Finding the strain along [010] under uniaxial stress at which HfGe3O8 (Immm) reaches a chosen transverse strain

This part asks at which strain along [010] under uniaxial stress the transverse strain of HfGe3O8 (Immm) comes to 0.115 %, with a tolerance of 0.030 %. To answer this, calculations were run with PET-MAD-S 1.6 in UPET 0.3.1. Calculations can only be carried out at the following settings: -1.5, -0.75, +0.75 and +1.5 %.

At +0.75 %, the first calculation gives -0.126 %. The current result is too low. From physics it is known that a crystal that is stretched in one direction usually shrinks across it. Following this, the next run used -0.75 % and gave 0.127 %. This meets the target of 0.115 % within the tolerance, and the search ends. Interpolation between the runs gives about -0.679 % as the setting for exactly 0.115 %.